At which biaxial strain in the (0001) plane does the in-plane stress of MgZnSeS (P3m1) reach 2.044 GPa, within 0.200 GPa? We answer this with MACE-MPA-0 calculations in MACE. Only the settings -2, -1, +1 and +2 % are available for runs.

Starting at -1 % gives -1.065 GPa. So far the result is too low. We know that more stretching needs more tensile stress. This points to +1 % as the next setting, which gives 0.995 GPa. From the last two runs, a linear estimate gives roughly +2.0 %. The nearest setting is +2 %, with a result of 1.922 GPa. The deviation from the target of 2.044 GPa is within the tolerance, so no further runs are needed.

For reference, the runs described so far appear below in the order they were made.

```
strain (%)  in-plane stress (GPa)
-1                         -1.065
1                           0.995
2                           1.922
```